### Determination of the biaxial strain in the (0001) plane that gives HfTiSi2C4 (P3m1) a specified volume per atom

For HfTiSi2C4 (P3m1), the biaxial strain in the (0001) plane is varied until the calculated volume per atom equals 11.8 Å³ within 0.1 Å³. All runs use PET-OMAD-S in UPET. Calculations are available only at the following settings: -3, -1.5, 0, +1.5 and +3 %.

The first run, at 0 %, gives 12.3 Å³. With the result too high, the next setting is chosen on the side indicated by physics: stretching a crystal usually gives it more volume. The run at -3 % returns 11.8 Å³. The result agrees with the target of 11.8 Å³ within the tolerance, so no further runs are needed.